This search concerned the biaxial strain in the (010) plane needed for In4SeS5 (C2) to reach a volume per atom of 23.773 Å³, within 0.030 Å³. The volume per atom was calculated with PBE, using GPAW. Runs could be performed only at 0, +0.8, +1.6 and +2.4 %.

A first run was made at 0 % and gave 23.409 Å³.

At this stage the result was too low. It is known that stretching a crystal usually gives it more volume, so the search moved to +1.6 %. There the value was 23.783 Å³.

That value was close enough to 23.773 Å³, and no further runs were made. In total the search took two runs.

An interpolation between the runs placed exactly 23.773 Å³ at about +1.557 %.